# Matching a desired bulk modulus within crystals that contain zirconium

The aim is to find, among 11 crystals that contain zirconium, a crystal whose bulk modulus is 148.4 GPa within 10.0 GPa. Each candidate is calculated in turn with PBEsol in VASP 6.6.1. The volume per atom of each candidate is known from earlier calculations. The values are listed below.

```
candidate            volume per atom (Å³)
ZrSnSe2S2 (C2)                       29.2
ZrTiSi (P-62m)                       17.2
Zr4Zn3SnO12 (Im-3)                   12.0
Sr2ZrTiO6 (Fm-3m)                    12.9
ZrMoC2 (P4/mmm)                      11.3
Zr2BC (P4/mmm)                       13.5
CsRbZrI6 (F-43m)                     42.1
ZrO2 (I4_1/amd)                      14.2
ZrIr2MoSi2 (Pmc2_1)                  14.8
Ba2ZrTiO6 (P4/mmm)                   13.7
ZrTaV4 (F-43m)                       15.2
```

Earlier results are available for crystals that contain zirconium. They show that the bulk modulus mostly falls as the volume per atom rises, so a larger volume per atom points to a lower bulk modulus. This guides the selection.

1. The first candidate is ZrIr2MoSi2, with a bulk modulus of 250.2 GPa.
2. Since the value is too high, ZrSnSe2S2 is taken next for its larger volume per atom of 29.2 Å³. The result is 11.7 GPa.
3. This result is too low, so the next candidate should have a smaller volume per atom. It is ZrTaV4, with a volume per atom of 15.2 Å³, and gives 179.8 GPa.
4. A linear estimate gives a volume per atom of about 17.8 Å³. Among the remaining candidates, ZrTiSi comes closest at 17.2 Å³. It gives 146.2 GPa.

The crystal therefore meets the target. No further candidates were examined.